### Selecting from crystals that contain yttrium by effective electron mass

Our task is to find, among 14 crystals that contain yttrium, a crystal whose effective electron mass is 1.555 mₑ, within 0.030 mₑ. Each candidate is calculated in turn with PBE, using VASP. Earlier calculations have already provided the minimum direct gap for all candidates. They are collected in the following table.

\begin{tabular}{lrr}
\hline
candidate & structure & minimum direct gap (eV) \\
\hline
Y2AlGaO6 & R-3 & 4.70 \\
LiYHf2O6 & P4/mmm & 3.36 \\
La2LuY3O9 & Cm & 3.77 \\
Y2GaBN4 & Cm & 0.56 \\
YScAlInO6 & R3 & 3.82 \\
Cs2LiYCl6 & Fm-3m & 4.95 \\
LaYSc2O6 & P-3m1 & 3.23 \\
Na3CaYSe4 & P-43m & 2.68 \\
LuYSc2O6 & P4/mmm & 2.47 \\
YIn4N5 & I4/m & 0.63 \\
YInSi2O7 & C2 & 3.48 \\
Y3Sc3InN7 & R3m & 1.01 \\
Ba2YCu5S6 & C2/m & 1.10 \\
YAl4N5 & Immm & 1.87 \\
\hline
\end{tabular}

Among crystals that contain yttrium, a larger minimum direct gap has mostly gone together with a larger effective electron mass in earlier results, and this guides our choice.

The search opens with YAl4N5. Its effective electron mass is 0.461 mₑ. The result is below the target. We therefore try Cs2LiYCl6, with a larger minimum direct gap of 4.95 eV, and obtain 1.569 mₑ. That is close enough to the target of 1.555 mₑ, so this crystal is our answer.